**Which of the films with (11-20) faces has the wanted density of states near the Fermi level**

The target is a density of states near the Fermi level of 0.51 states/eV per atom, within 0.03 states/eV per atom, among 10 films with (11-20) faces. Each candidate's density of states near the Fermi level is calculated in turn with PBE in Quantum ESPRESSO. Below is the mean nearest-neighbour distance of each candidate, taken from earlier calculations.

```
candidate       crystal structure                    film  mean nearest-neighbour distance (Å)
Rh(11-20)                       –  8 Å, Rh at the surface                                2.592
TiNbN2(11-20)               P-6m2                   7.4 Å                                2.055
VWN2(11-20)                 P-6m2                   8.5 Å                                2.051
NbSiC2(11-20)                 R3m                   8.0 Å                                1.911
CoPd(11-20)                  R-3m                   9.4 Å                                2.519
Co2Pd(11-20)            CdI2 type                   6.6 Å                                2.422
HfTaO4(11-20)                R-3m                   7.1 Å                                2.014
Pd2TeSe(11-20)              P-6m2                   8.1 Å                                2.626
NiCu(11-20)                  R-3m                   7.5 Å                                2.433
TaNbC2(11-20)                R-3m                   6.3 Å                                2.129
```

Earlier results for films with (11-20) faces point to a rule that holds for most of them: a larger mean nearest-neighbour distance goes with a higher density of states near the Fermi level. The candidates were picked on that basis. TiNbN2(11-20) comes first. The calculation gives 0.76 states/eV per atom. The result is above the target, so I took NbSiC2(11-20), with a smaller mean nearest-neighbour distance of 1.911 Å. It gives 0.29 states/eV per atom. The last two results give a linear estimate of about 1.978 Å for the mean nearest-neighbour distance. Among the remaining candidates, HfTaO4(11-20) is nearest at 2.014 Å. It gives 0.40 states/eV per atom. The value is too low, so a larger mean nearest-neighbour distance is needed. VWN2(11-20), at 2.051 Å, gives 0.43 states/eV per atom. No crystal was found. Given the results so far and the rule that set the order of the search, the window for the mean nearest-neighbour distance is 2.051 Å to 2.055 Å. None of the remaining candidates lies in that window. The closest result: VWN2(11-20), with 0.43 states/eV per atom.